## Finding the pressure that gives NbRu (P4/mmm) a chosen volume per atom

This search looks for the pressure that gives NbRu (P4/mmm) a volume per atom of 14.872 Å³. The tolerance is 0.050 Å³. Each run uses PBEsol in GPAW. Settings are fixed in advance. They are 0, 5, 10, 15 and 20 GPa, and runs are possible at these only.

First run: at 15 GPa, the value is 14.640 Å³. The value so far is too low. It is known that pressure lowers the volume per atom. The next setting is therefore 5 GPa. It gives 15.146 Å³. A linear estimate from the last two runs points to about 10.4 GPa. The closest setting that can be used is 10 GPa. The result there is 14.883 Å³. The run at 10 GPa gives 14.883 Å³. That meets the target of 14.872 Å³. The search took three runs.